I looked for the biaxial strain in the (001) plane at which TaNbO5 (Pm) has a minimum direct gap of 2.08 eV, within 0.02 eV. The runs used LDA in SIESTA. We can only run it at 0, +0.8, +1.6 and +2.4 %.

At +1.6 %, the result was 2.00 eV.

The value was too low. With one point I didn't know the direction, so I tried 0 %. That gave 2.34 eV.

The target lies between the results at 0 % and +1.6 %. So I tried +0.8 %, which lies between them. It gave 2.09 eV.

This lies within the tolerance of the target. The search took three runs.